# Matching a required maximum zone-centre phonon frequency without LO shift within crystals that contain indium

Among 13 crystals that contain indium, a maximum zone-centre phonon frequency without LO shift of 355.44 cm⁻¹, within 10.00 cm⁻¹, is sought. Each candidate is calculated in turn with PET-OMAD-S in UPET 0.3.1. The table gives the bulk modulus of every candidate from earlier calculations.

| candidate | bulk modulus (GPa) |
|---|---|
| AlIn4Sb5 (Imm2) | 41.17 |
| ScIn5N6 (Cm) | 132.43 |
| ZnIn4As4S (R3m) | 54.56 |
| YSc2InN4 (Cm) | 178.42 |
| Al2InSb2As (P3m1) | 50.06 |
| Ga2In3As4P (Imm2) | 59.16 |
| TaInSe2S2 (P2_1/c) | 76.22 |
| Ga5InAs5N (P3m1) | 67.87 |
| Al2InSbAs2 (Imm2) | 56.15 |
| AlInP2 (P3m1) | 72.98 |
| AlInSe3 (P6_3/mmc) | 66.37 |
| ScGaInN3 (P2_1/m) | 196.08 |
| In2B3P5 (Imm2) | 110.00 |

Earlier results for crystals that contain indium show that a higher bulk modulus mostly goes with a higher maximum zone-centre phonon frequency without LO shift. This guides the choice of candidates.

The first candidate is ScGaInN3, with a maximum zone-centre phonon frequency without LO shift of 628.03 cm⁻¹. The value lies above the target, so ScIn5N6 is chosen for its lower bulk modulus, 132.43 GPa. It yields 596.42 cm⁻¹. This is too high, so the next candidate has a lower bulk modulus: ZnIn4As4S, with 54.56 GPa. It gives 297.99 cm⁻¹. Drawing a straight line through the two most recent results points to a bulk modulus of roughly 69.55 GPa. Among the candidates left, Ga5InAs5N lies closest, at 67.87 GPa, and its calculation returned 517.85 cm⁻¹. Following a linear estimate, the target should lie at a bulk modulus of about 58.04 GPa. No remaining crystal is closer to this than Ga2In3As4P, at 59.16 GPa. Its result is 316.58 cm⁻¹. The result lies below the target, so AlInSe3 is tried next, as its bulk modulus is higher (66.37 GPa). It gives 360.86 cm⁻¹. The result is within the tolerance. This crystal is the one sought, found after six runs.